The aim is to find the strain along [001] under uniaxial stress that brings the volume per atom of ZrTiO4 (Pmmm) to 11.86 Å³, to within 0.01 Å³. Each run is a calculation with PET-MAD-S 1.6 in UPET. Calculations are available only at -1, 0, +1 and +2 %.

The first run, at 0 %, gives 11.69 Å³.

The value found up to this point is too low. Stretching a crystal usually gives it more volume, so the search moves to +2 %, where the result is 11.87 Å³.

This meets the target of 11.86 Å³ within the tolerance, which ends the search.